Crystals of three elements: selection by effective electron mass

Target: an effective electron mass of 0.338 mₑ, within 0.009 mₑ, among 11 crystals of three elements. Each candidate is calculated separately with GLLB-SC in GPAW. The calculations used structures previously relaxed with LDA. Earlier calculations give the following values of the band gap for the candidates.

```
candidate  structure  band gap (eV)
CdHg5Te6          C2            0.8
Si2CO6            C2           10.3
KMgSb         P4/nmm            2.8
GaInO3      P6_3/mmc            3.8
MgHgS2           R3m            1.9
Ca4P2O        I4/mmm            2.8
GaIn2P3           Cm            1.7
Ge2SiN4       P2_1/m            4.9
Ga3AlN4         P3m1            4.0
CdSnO3           R-3            3.1
ZnHgS2          P3m1            1.1
```

In earlier results for crystals of three elements, band gap and effective electron mass mostly rise together, with a larger band gap corresponding to a larger effective electron mass. Candidates are chosen accordingly.

Run 1: ZnHgS2, effective electron mass 0.123 mₑ. The value is below the target. The next candidate, Ge2SiN4, has a larger band gap (4.9 eV) and gives 0.344 mₑ. This crystal satisfies the tolerance for the target value 0.338 mₑ, which ends the search after two runs.